**Screening crystals of four elements for a given minimum direct gap**

The task is to find, among 11 crystals of four elements, one with a minimum direct gap within 0.08 eV of 1.01 eV. Each candidate requires a separate BLYP calculation in SIESTA. The mean atomic mass of each candidate is already known and is listed below.

```
candidate,structure,mean atomic mass (u)
NaLaSn2O6,I-42m,49.53
Ba2ScNbO6,Fm-3m,50.85
ScTaPd2Sn2,R3m,112.69
ScTaPd2Ge2,R3m,97.33
LaGa2BiO6,R3,58.33
ScGa2BiO6,R3,48.94
Ba3MgNb2O9,P-3m1,51.07
ScTaPd2Si2,R3m,82.49
Ba2ZrTiO6,P4/mmm,50.97
ScTaPd2Pb2,R3m,142.19
BaHfSi3O9,P-6c2,38.86
```

The choice is guided by earlier results for crystals of four elements, in which a higher mean atomic mass was mostly accompanied by a smaller minimum direct gap. The first run, on ScGa2BiO6, yields 2.74 eV. Too high. Next: ScTaPd2Ge2, with a higher mean atomic mass (97.33 u). Result: 1.17 eV. From a straight line through the two latest results, the mean atomic mass sought is about 102.26 u, so ScTaPd2Sn2, whose mean atomic mass of 112.69 u is nearest among those remaining, is calculated next. It gives 1.04 eV. This is the crystal sought. The search is complete after three runs.